The task is to find, among 14 crystals that contain potassium, a crystal whose bulk modulus is 26.48 GPa to within 0.90 GPa. The bulk modulus is computed with PBEsol in VASP, one crystal after another.

Previous calculations have already given the volume per atom of all candidates, summarised below.

| candidate | structure | volume per atom (Å³) |
|---|---|---|
| K3Cu3As2 | R-3m | 23.8 |
| K3Sb | P6_3/mmc | 41.9 |
| K4PdPt | R-3m | 36.2 |
| KLaHfO4 | P4/nmm | 15.4 |
| K4ClF3 | Pm-3m | 22.6 |
| K3AuO | Pm-3m | 28.2 |
| K3SF | Pm-3m | 25.0 |
| K4AgAuAs2 | C2/m | 28.8 |
| K3NaSe2O6 | P-3 | 17.1 |
| K3Na2Cl5 | Immm | 27.1 |
| KNaGeF6 | F-43m | 15.1 |
| Cs3KH4 | Pm-3m | 29.1 |
| KO2 | I4/mmm | 16.2 |
| K3AgCl4 | Pm-3m | 27.3 |

For crystals that contain potassium, earlier results suggest a simple rule: a larger volume per atom usually means a lower bulk modulus. We let this rule steer the search.

For KO2, the first crystal we calculate, the bulk modulus is 29.32 GPa. The value exceeds the target, so K3NaSe2O6, with a larger volume per atom of 17.1 Å³, comes next and gives 29.95 GPa. Against the expected trend, K3NaSe2O6 takes us further from the target. The volume per atom alone does not decide the outcome, and we go on. Since the value is too high, the next candidate should have a larger volume per atom. K4ClF3, with 22.6 Å³, gives 26.11 GPa. This is the crystal that meets the target of 26.48 GPa, so the search is complete.